Using VASP with PBEsol, we search for the pressure that gives InAg3 (Cu3Au type) a shear modulus of 36.9 GPa, accepting any result within 0.5 GPa of this value. Only the settings 0, 2.5, 5 and 7.5 GPa are admissible in the runs, which means that the search proceeds over these values alone.

A first calculation at 2.5 GPa gives a value of 30.3 GPa. The result lies below the target. One run alone does not reveal the direction in which to move, so we try 5 GPa next and obtain 33.5 GPa. A linear estimate based on the two latest runs puts the target near 7.7 GPa. Running at 7.5 GPa, the nearest available setting, we obtain 36.7 GPa. The result therefore agrees with the target of 36.9 GPa within the tolerance, and no further runs are needed.